Target: a Debye temperature of 261 K for In4SbP3 (P-43m), tolerance 2 K. Variable: share of P replaced by As. Calculations: LDA in CP2K 2026.2. Runs are available only at the following settings: 0, 33.3, 66.7 and 100 %.

Starting at 100 %, the calculation gives 228 K. First run at an extreme setting: value too low. Remaining settings are all on one side. Next run: 66.7 %, result 238 K. Continuing in the same direction, the run at 33.3 % gives 249 K. The step was too small. Going further, to 0 %, gives 261 K. The target of 261 K is met within tolerance, and the search stops here.